Worked example: the shear strain between [11-20] and [1-100] at which Ru (hcp) reaches a given mean nearest-neighbour distance

The task is to find the shear strain between [11-20] and [1-100] at which Ru (hcp) has a mean nearest-neighbour distance of 2.6360 Å, within 0.0009 Å. Each trial is an r2SCAN calculation in the unnamed code. Runs are available at 0, +2.25, +4.5 and +6.75 % only, so the answer must be sought among these settings.

The first run, at 0 %, gives 2.6424 Å.

The opening run, at an extreme setting, gave too high a value. That leaves settings on a single side. Next is +4.5 %, with a result of 2.6357 Å. This is within the tolerance, so the search stops here.